A target band gap among crystals that contain aluminium

Here's a search through 11 crystals that contain aluminium for a band gap of 3.3 eV (tolerance 0.1 eV). Each band gap is an LDA calculation in GPAW, done one candidate at a time. The structures themselves come from an earlier relaxation with PBEsol, not with the method used here. Known mean atomic mass for all candidates:

```
candidate          mean atomic mass (u)
Y2AlGaAs4 (Cm)                     71.8
Al9Ni2Pt (P4/mmm)                  46.3
GaAlN2 (Ima2)                      31.2
ScAl3O6 (Pm)                       22.2
MgAl2O4 (Imma)                     20.3
AlIr (CsCl type)                  109.6
RbAlO2 (Fd-3m)                     36.1
AlInSbP (P3m1)                     73.6
AlGa2BAs4 (Pm)                     59.6
ScAlN2 (P2/m)                      25.0
Al2CoPt3 (P4mm)                   116.4
```

The earlier results for crystals that contain aluminium point to a trend: a higher mean atomic mass mostly goes along with a smaller band gap. That's what guides the choice here. Starting with ScAlN2, the calculated band gap is 0.6 eV. That's below the target. Next is MgAl2O4, whose mean atomic mass is lower at 20.3 u, and it gives 4.7 eV. That's too high, so next is a crystal with a higher mean atomic mass: ScAl3O6, at 22.2 u. It gives 3.2 eV. This crystal fits 3.3 eV, which means the search is over after three runs.